Which of 8 crystals that contain aluminium has a bulk modulus of 169 GPa, within 4 GPa? The bulk modulus is calculated with SevenNet-0 in SevenNet 0.13.0, one candidate at a time.

Earlier calculations give the volume per atom for every candidate, as listed below.

```
candidate   structure  volume per atom (Å³)
ScZn2Al3O8       R-3m                  10.3
VAl2Mo5         P-4m2                  15.2
Sc3Al2InN6       P3m1                  13.5
BaAlGaH2O3      P-62c                  13.4
AlN         rock salt                   8.4
MgZrAl2O6      P4/mmm                   9.8
Zr2NbMn8Al       P3m1                  13.6
NbAlO4         P2_1/c                   9.6
```

The choice among crystals that contain aluminium is guided by earlier results. Within crystals that contain aluminium, a larger volume per atom mostly comes with a lower bulk modulus.

The search starts with AlN, which gives 271 GPa. With the value too high, the next candidate is BaAlGaH2O3, with a larger volume per atom (13.4 Å³). It yields 77 GPa. A straight line through the last two results puts the target at a volume per atom of about 11.0 Å³. ScZn2Al3O8 comes nearest among those left, at 10.3 Å³, and gives 172 GPa. This is the crystal that was looked for, and the search ends.